**Finding a target mean nearest-neighbour distance among crystals that contain gallium**

Which of 11 crystals that contain gallium has a mean nearest-neighbour distance of 2.813 Å, within 0.030 Å? The mean nearest-neighbour distance is calculated for one candidate at a time with PBE in GPAW 26.7.0.

Known values of mean atomic mass for the candidates:

```json
[
  {"candidate": "BaSrGa8 (C2/m)", "mean atomic mass (u)": 78.3},
  {"candidate": "AlGaNi2 (Heusler)", "mean atomic mass (u)": 53.5},
  {"candidate": "GaAlN2 (R3m)", "mean atomic mass (u)": 31.2},
  {"candidate": "GaInSbAs (Pm)", "mean atomic mass (u)": 95.3},
  {"candidate": "GaB3As4 (P-43m)", "mean atomic mass (u)": 50.2},
  {"candidate": "GaInN2 (P4/mmm)", "mean atomic mass (u)": 53.1},
  {"candidate": "Ga4Ge3 (C2/m)", "mean atomic mass (u)": 71.0},
  {"candidate": "GaAs (Pa-3)", "mean atomic mass (u)": 72.3},
  {"candidate": "Ga2In2Sb3As (Cm)", "mean atomic mass (u)": 101.2},
  {"candidate": "Ga3AsP2 (Imm2)", "mean atomic mass (u)": 57.7},
  {"candidate": "Ga3Ge (P6_3/mmc)", "mean atomic mass (u)": 70.4}
]
```

The choice is guided by earlier results for crystals that contain gallium. In these, a higher mean atomic mass mostly comes with a larger mean nearest-neighbour distance.

The first run is for Ga4Ge3. Its mean nearest-neighbour distance is 2.739 Å. The value falls short. Moving to a higher mean atomic mass, the next candidate is BaSrGa8 (78.3 u). It gives 2.800 Å. This crystal is the match. The search took two runs.